**Search among films that contain tungsten for a crystal with a specified surface energy**

To identify a crystal with a surface energy of 3.38 J/m² (tolerance 0.07 J/m²) among 8 films that contain tungsten, PBE calculations were run in SIESTA for one candidate at a time. Earlier calculations had given the mean nearest-neighbour distance of every candidate. These values are collected in the following table.

<table>
<tr><th>candidate</th><th>crystal structure</th><th>film</th><th>mean nearest-neighbour distance (Å)</th></tr>
<tr><td>TaWMo(100)</td><td>Fmm2</td><td>6.3 Å</td><td>2.6056</td></tr>
<tr><td>Rh3W(0001)</td><td>P6_3/mmc</td><td>8.7 Å</td><td>2.6041</td></tr>
<tr><td>WP(110)</td><td>I4_1md</td><td>6.8 Å</td><td>2.3754</td></tr>
<tr><td>W2Mo(001)</td><td>I4/mmm</td><td>18.9 Å</td><td>2.7125</td></tr>
<tr><td>W3Mo2(100)</td><td>C2/m</td><td>3.5 Å</td><td>2.4861</td></tr>
<tr><td>WMoN(110)</td><td>I4_1md</td><td>6.0 Å</td><td>2.0155</td></tr>
<tr><td>BaWO4(001)</td><td>I4_1/a</td><td>12.9 Å</td><td>1.9636</td></tr>
<tr><td>Ni4W(001)</td><td>I4/m</td><td>7.1 Å</td><td>2.4611</td></tr>
</table>

The choice was guided by earlier results for films that contain tungsten, in which a larger mean nearest-neighbour distance mostly went with a higher surface energy.

The search began with TaWMo(100), which gave 3.73 J/m².

Since the value exceeded the target, the next candidate had a smaller mean nearest-neighbour distance. This was W3Mo2(100) (2.4861 Å), which gave 3.39 J/m².

This crystal met the requirement, and the search ended after two runs.